We calculate the mean nearest-neighbour distance of 13 crystals of space group R32 one after another, with PBEsol in Quantum ESPRESSO 7.5, until one lands within 0.02 Å of 1.96 Å.

The mean atomic mass of each candidate, known beforehand, appears below.

\begin{tabular}{lr}
\hline
candidate & mean atomic mass (u) \\
\hline
SiO2 & 20.0 \\
CrMo2N3 & 47.7 \\
Cr6Ge5P & 58.8 \\
AlInO3 & 38.0 \\
Y2TiSnO6 & 44.0 \\
CaTiAl2O6 & 23.8 \\
RbLiTa2O6 & 55.0 \\
Au10SbAs & 180.5 \\
Ta2CuAgO6 & 62.9 \\
SrNbAl2O6 & 33.0 \\
SrY2TiO6 & 40.9 \\
SrSc2NbO6 & 36.6 \\
TaV2N3 & 54.1 \\
\hline
\end{tabular}

Among crystals of space group R32, earlier results show that a higher mean atomic mass mostly goes with a larger mean nearest-neighbour distance. This guides the choice. The first candidate is Au10SbAs, with a mean nearest-neighbour distance of 2.88 Å. The result exceeds the target. We move to a lower mean atomic mass and pick TaV2N3 (54.1 u), which gives 2.09 Å. The linear estimate from the last two results is a mean atomic mass of about 33.3 u. The nearest remaining candidate is SrNbAl2O6, at 33.0 u, which gives 1.95 Å. The value falls within the tolerance, which makes this the crystal the search looks for.